Runs with PBEsol in VASP are used to pin down the pressure at which the Grüneisen parameter of SiO2 (rutile) equals 1.148, to within 0.008. Runs can only be done at 0, 4, 8 and 16 GPa. Nothing in between is available.

First run at 0 GPa: 1.196.

Value too high on the first run, at the limit of the range. With only one side left to try, 4 GPa is the obvious next step. It returns 1.145. This meets the target of 1.148 to within the tolerance, and the search ends.